**Finding the biaxial strain in the (001) plane that gives Ba2HfTiO6 (P4/mmm) the wanted strain normal to the plane**

We seek the biaxial strain in the (001) plane at which Ba2HfTiO6 (P4/mmm) attains a strain normal to the plane of 0.47 % to within 0.09 %, determining it through HSE06 calculations in the unnamed code. It should be kept in mind that the available settings are limited to -1.5, -0.75, +0.75 and +1.5 %.

Starting at +0.75 %, one obtains -0.43 %. The result so far was too low, and since a crystal that is stretched in a plane usually gets thinner across it, the next run used -1.5 %, which gave 0.93 %.

Linear estimation from the two most recent results places the target near -0.74 %. The closest setting on offer is -0.75 %, where the result is 0.46 %. The result is therefore close enough to the target, and the search concluded after three runs.